We have 11 crystals that contain boron and want one whose band gap is 0.954 eV, give or take 0.100 eV. The band gap is calculated with CP2K 2026.2 at the PBE level, one crystal at a time. We can make use of the mean atomic mass, which is known for every candidate and given in this table.

```
candidate  structure  mean atomic mass (u)
TaNbB2O8       I-4m2                 35.29
Ga2Ni6B        P-62m                 55.82
Ga2B3P2N3         Cm                 27.58
CaBHO3        P2_1/c                 16.65
AlGa2BN4          Pm                 29.16
B2SbAs           R3m                 54.58
InSiB       P6_3/mmc                 51.24
Li4GaBSb2       R-3m                 43.98
B3As3N8           Pm                 26.38
ZnNi3B         Pm-3m                 50.45
Al2B2SbN3       Amm2                 29.92
```

A helpful pattern from earlier results on crystals that contain boron is that a higher mean atomic mass usually comes with a smaller band gap. We follow it when choosing.

The first candidate is Al2B2SbN3. Its band gap comes out as 0.000 eV.

The result is below the target, so the next candidate should have a lower mean atomic mass. We choose B3As3N8, with 26.38 u, and get 0.909 eV.

The result is near enough to 0.954 eV, and this crystal is the one we wanted.